Search over share of Sb replaced by As for a chosen density of AlSb (zinc blende)

I search for the share of Sb replaced by As that gives AlSb (zinc blende) a density of 3.69 g/cm³ (tolerance 0.02 g/cm³), calculating with PET-MAD-S 1.6 in UPET 0.3.1. I can only run the calculations at 0, 25, 50, 75 and 100 %.

I start at 25 %, which gives 4.09 g/cm³.

That is too high, and one run does not tell me which way to move, so I try 50 % next. It gives 3.98 g/cm³.

That moved the right way but not far enough, so I go further, to 75 %. It gives 3.85 g/cm³.

The value moved toward the target without reaching it, so I continue to 100 % and get 3.69 g/cm³.

That is inside the tolerance, and I need no further runs.